What strain along [001] under uniaxial stress gives Ru12WMo3 (Pmm2) the volume per atom we want?

We want the strain along [001] under uniaxial stress at which Ru12WMo3 (Pmm2) has a volume per atom of 14.09 Å³, to within 0.01 Å³, and we find it with PET-OMat-S calculations in UPET 0.3.1. The choice is limited to the settings that can actually be calculated, namely -3, -2, -1 and 0 %.

To begin with, a run at 0 % gives 14.26 Å³. Physics gives a clear hint here, since stretching a crystal usually gives it more volume. As the value so far is too high, the next step is −1 %, which yields 14.20 Å³.

The last two runs, joined by a straight line, reach the target at roughly −2.8 %. So the next run is at −3 %, the nearest setting available, giving 14.09 Å³. This meets the target of 14.09 Å³ within the tolerance, so no further runs are needed. In all, the search took three runs.